**Tuning the density of TiGa (P4/mmm) by varying the biaxial strain in the (001) plane**

Goal: the biaxial strain in the (001) plane at which TiGa (P4/mmm) has a density of 6.49 g/cm³, within 0.02 g/cm³. Calculations with PBEsol in GPAW. The settings are limited to -2.4, -1.2, 0, +1.2 and +2.4 %.

Start at +1.2 %, giving 6.35 g/cm³. Because stretching a crystal usually lowers its density and the current value is too low, 0 % is tried next. It gives 6.42 g/cm³. The last two points, joined by a straight line, give about -1.2 %. Closest available is -1.2 %, giving 6.50 g/cm³. This lies within tolerance. No further runs are needed.

The runs are collected in the table below, earliest first.

| strain (%) | density (g/cm³) |
|---|---|
| 1.2 | 6.35 |
| 0 | 6.42 |
| -1.2 | 6.50 |